### Band gap of AlGaCu2O4 (P-3m1) as a function of biaxial strain in the (0001) plane

The task is to find the biaxial strain in the (0001) plane at which the band gap of AlGaCu2O4 (P-3m1) reaches 3.176 eV, within 0.006 eV. PBE0 calculations in PySCF provide the answer. A prior r2SCAN relaxation fixes the structures used here. The setup permits calculations at -0.8, 0, +0.8 and +1.6 % and at no other settings.

A first calculation at +1.6 % returns 3.133 eV. The first run takes the outermost setting and undershoots the target. With settings available on one side only, 0 % comes next and produces 3.215 eV.

A straight line through the last two runs reaches the target at about +0.76 %. The nearest available setting is +0.8 %, which gives 3.176 eV. That meets the target of 3.176 eV within the tolerance, and the search stops.